The target is a mean nearest-neighbour distance of 2.9240 Å for BiSbTeSe2 (R3m), within 0.0020 Å. The setting to vary is biaxial strain in the (0001) plane. Each run uses PBE+D3(BJ) in VASP 6.6.1. The settings at which a calculation may be performed are restricted to -1.2, 0, +1.2 and +2.4 %.

A first calculation at -1.2 % gives 2.8961 Å. So far the result was too low. It is known that stretching a crystal usually moves its atoms apart. That pointed to +1.2 % as the next setting. The run gave 2.9176 Å. Draw a straight line through the last two results. It meets the target near +1.9 %. The closest setting is +2.4 %, which gives 2.9284 Å. Here the search stops without success. The results for +1.2 % and +2.4 % lie on either side of 2.9240 Å. No setting sits between these two. Neither result falls within the tolerance. Of the two, +2.4 % is closer, giving 2.9284 Å. A linear estimate places the target near +1.9 %.